At which biaxial strain in the (0001) plane does the mean nearest-neighbour distance of HgZnTe2 (R3m) reach 2.7245 Å, within 0.0020 Å? Calculations with PBE in VASP answer this. The available settings are -2, -1, 0, +1 and +2 %, and no others can be run.

Starting at 0 %, the calculation gives 2.7318 Å. So far the result is too high. It is known that stretching a crystal usually moves its atoms apart. This points to -1 % as the next setting, which gives 2.7239 Å. That lies within the tolerance around the target of 2.7245 Å. The search stops here. Between the runs, the value would be exactly 2.7245 Å at about -0.92 %, by interpolation.